For PbTiO3 (P4mm), we search for the biaxial strain in the (001) plane that brings the elastic constant C11 to 230.57 GPa, allowing a deviation of 1.00 GPa. All runs use PBEsol in Quantum ESPRESSO 7.5. Only the following settings are available for runs: -3, -2, -1 and 0 %.

At 0 %, the starting point, the result is 240.57 GPa.

The result at the extreme setting exceeds the target, which leaves settings on a single side. Of these, -2 % is the next to run, and it returns 220.42 GPa.

The linear estimate from the last two runs is about -1.0 %. The nearest setting we can use is -1 %, and it yields 230.12 GPa.

This result is close enough to the target of 230.57 GPa, and we stop here after three runs.